# Finding the pressure that sets the maximum zone-centre phonon frequency without LO shift of CdTe (zinc blende)

At which pressure does the maximum zone-centre phonon frequency without LO shift of CdTe (zinc blende) reach 154.8 cm⁻¹, within 2.0 cm⁻¹? Calculations with PBEsol in VASP answer this. Only the values 0, 1.5, 3 and 4.5 GPa can be sampled in the calculations.

At 3 GPa, the first run gives 158.4 cm⁻¹. The result is above the target. A single run cannot show the direction, so the next run is at 4.5 GPa. It gives 165.8 cm⁻¹. The last change moved the value away from the target. At 1.5 GPa, on the other side, the result is 150.2 cm⁻¹. The search stops here with no result within the tolerance. The neighbouring settings 1.5 GPa and 3 GPa bracket the target of 154.8 cm⁻¹. The closer one is 3 GPa, at 158.4 cm⁻¹. A linear estimate between them puts the target at about 2.3 GPa.